Among 12 crystals of space group Imm2, a crystal with a density of 6.1 g/cm³ within 0.3 g/cm³ is sought. The candidates are calculated one after another with PET-MAD-S 1.6 in UPET. The mean atomic mass is already known for each candidate and is listed in the following table.

```
candidate  mean atomic mass (u)
AlIn2As2P                  72.9
Si5Ge                      35.5
TiMoN2                     43.0
BaSi6N8                    27.9
Ga3As2P                    65.0
Nb2P2SeS                   59.8
Al6BAs6P                   46.7
Hf2NbCN2                   81.7
AlGaInP3                   50.7
Al5As3P2                   42.2
TaNbTeC                   103.4
Be4PbSe4S                  59.1
```

Earlier results indicate that, within crystals of space group Imm2, the density mostly rises with the mean atomic mass: those with a higher mean atomic mass have a higher density. The search was directed on this basis.

A value of 3.2 g/cm³ is found for the first candidate, Al5As3P2. This result is too low, so a crystal with a higher mean atomic mass is taken next: Nb2P2SeS, with a mean atomic mass of 59.8 u. It gives 5.9 g/cm³. This crystal meets the target within the tolerance and is thus the one being looked for.